For TaWMo2Si8 (Cmm2), we seek the pressure that brings the lattice parameter a to 4.5115 Å, allowing a deviation of 0.0020 Å. The values come from SevenNet 0.13.0 calculations with SevenNet-l3i5. Calculations are available at 0, 1.5, 3 and 6 GPa and at no other settings.

Starting at 3 GPa gives a value of 4.5339 Å. So far the result is too high. It is known that pressure usually shortens the lattice parameters, and this points the search toward 6 GPa. The value there is 4.5121 Å. The target of 4.5115 Å is thereby met within the tolerance, after two runs in all.